### Volume per atom of Zr4Co7Ge6 (Im-3m) as a function of biaxial strain in the (001) plane

At which biaxial strain in the (001) plane does the volume per atom of Zr4Co7Ge6 (Im-3m) reach 13.74 Å³, within 0.03 Å³? Calculations with PBEsol in Quantum ESPRESSO answer this question. At present, runs can be set up at -1.6, -0.8, 0, +0.8 and +1.6 % only.

At 0 %, the first run gives 13.85 Å³.

So far the value is too high. Since stretching a crystal usually gives it more volume, the next setting lies on the side that corrects this, and -1.6 % gives 13.59 Å³.

Drawing a straight line through the last two results puts the target near -0.68 %, so the next run is at -0.8 %. It gives 13.72 Å³.

With this, the search is complete after three runs.